For 10 crystals of space group Pm, the effective hole mass is computed candidate by candidate with PBEsol in GPAW until one reaches 0.824 mₑ within 0.040 mₑ. For each candidate, the band gap is available from earlier calculations and is given in the table below.

```
candidate,band gap (eV)
In6AsP5,0.364
Cs3RbBa4I12,3.588
ZrSi3Ge2N8,2.438
GaInSeS,0.783
Al3In2B3N8,1.887
ZnCdHg2S4,0.330
SiGe2SnO8,1.724
Zn2Cd2TeSe3,0.684
ZnCdCu4Si2Se8,0.411
ZnAl2GeN4,1.467
```

Earlier results for crystals of space group Pm show that a larger band gap mostly accompanies a larger effective hole mass. This trend guides the choice of candidates.

The first candidate, SiGe2SnO8, gives an effective hole mass of 1.349 mₑ. The next candidate, Zn2Cd2TeSe3, has a smaller band gap of 0.684 eV, chosen because the last result was too high. Its result is 0.188 mₑ. A linear estimate in band gap gives about 1.254 eV. The best match left is ZnAl2GeN4 (1.467 eV), with 0.687 mₑ. The search concludes with a negative result. From the values obtained and the guiding rule, the band gap of the sought crystal is bounded by 1.467 eV and 1.724 eV. No untried candidate falls between these bounds. The closest result, 0.687 mₑ, was obtained for ZnAl2GeN4, after three runs in total.